### Screening crystals that contain iridium for quasiparticle mass enhancement

Given 10 crystals that contain iridium, we look for one whose quasiparticle mass enhancement equals 1.25 within 0.01, calculating candidates one by one with PBEsol+DMFT in w2dynamics 1.1.5 on the bands of Quantum ESPRESSO 7.5. All structures had been relaxed with r2SCAN before these calculations were made. The calculations assume a paramagnet at 600 K. For each candidate, the maximum lasting d-shell moment from earlier calculations is:

```
candidate,max. lasting moment of a d shell (μB)
Ti3Ir (Pm-3n),0.20
TiIrO3 (R3c),0.66
Al2CoIr (Heusler),0.25
Co3IrSi4 (R3),0.08
IrRuO4 (P-42_1m),0.33
NiIr (R-3m),0.17
VIrO4 (Cmmm),1.69
NiIrSn4 (P4/mmm),0.03
IrRu3 (P6_3/mmc),0.09
CoIr2Sn3 (Cmmm),0.32
```

Earlier results for crystals that contain iridium show that those with a larger maximum lasting d-shell moment mostly have a larger quasiparticle mass enhancement. This guides the choice of the next candidate.

1. The first run concerns VIrO4 and gives 1.43.
2. The result exceeds the target. We therefore choose IrRuO4, whose maximum lasting d-shell moment is smaller (0.33 μB), and obtain 1.25.

The result meets the target of 1.25, so this is the crystal that was looked for.